Runs with PBE in Quantum ESPRESSO determine at which pressure the lattice parameter a of PbSe (rock salt) comes to 6.1254 Å, within 0.0100 Å. Runs can be made at 0, 2, 4, 6 and 8 GPa and at no other settings.

We start at 0 GPa and obtain 6.2123 Å.

The current value is too high, and pressure usually shortens the lattice parameters. The search therefore moves to 2 GPa, which yields 6.1323 Å.

The result is within tolerance, which ends the search after two runs.